For Ba2TaBiO6 (R-3), a density of 7.832 g/cm³ is wanted, with a tolerance of 0.010 g/cm³. The biaxial strain in the (0001) plane is changed from run to run, and the density is calculated each time with SevenNet-0+D3(BJ) in SevenNet 0.13.0. It should be kept in mind that runs are possible at -1.6, -0.8, 0, +0.8 and +1.6 % and at no other settings.

First, the calculation is run at 0 %, giving 7.915 g/cm³. The result obtained so far is too high. This can be corrected by using the fact that stretching a crystal usually lowers its density. On that basis +0.8 % is chosen, giving 7.858 g/cm³.

The last step went in the right direction but not far enough. The next run is therefore made further on, at +1.6 %, and gives 7.797 g/cm³. The target of 7.832 g/cm³ lies between the results for the neighbouring settings +0.8 % and +1.6 %, but neither result is within the tolerance. No setting meets the target. The closest is +0.8 %, with 7.858 g/cm³. A straight line between the two results reaches the target at about +1.14 %.

The runs are collected in the following table in the order in which they were carried out.

| strain (%) | density (g/cm³) |
|---|---|
| 0 | 7.915 |
| 0.8 | 7.858 |
| 1.6 | 7.797 |